## Matching a target density within crystals of three elements

The question is which of 9 crystals of three elements has a density of 3.148 g/cm³, within 0.200 g/cm³. The density is calculated with PBE in VASP, one candidate at a time. For each candidate, the mean atomic mass is already known. It is given below.

```
candidate                  mean atomic mass (u)
Ta2AlF3 (P-62m)                           74.31
Ca2Al2O (P-3m1)                           30.02
Cd3Sn2Pb11 (Cm)                          178.37
Sn5P2S2 (P6/mmm)                          79.96
GeSn2N2 (C2/m)                            67.61
RbGe4N2 (I4/mmm)                          57.71
Zn3In4O (P1)                              83.93
Zn3CdTe4 (Pmm2)                          102.37
TaInS3 (cubic perovskite)                 78.39
```

For crystals of three elements, earlier results link the mean atomic mass to the density. A higher mean atomic mass mostly means a higher density. Candidates are chosen accordingly.

The first calculation is for Ta2AlF3. The result is 7.982 g/cm³. Too high. The next pick is Ca2Al2O, whose mean atomic mass is lower, at 30.02 u. It gives 2.513 g/cm³. Since the value is too low, RbGe4N2 follows. Its mean atomic mass of 57.71 u is higher. The calculation gives 4.396 g/cm³. Outcome: no crystal found. Range expected for the mean atomic mass: 30.02 u to 57.71 u. This range follows from the results so far and the search rule. No untried candidate lies within it. Closest result: 2.513 g/cm³, obtained for Ca2Al2O. Runs made in total: three runs.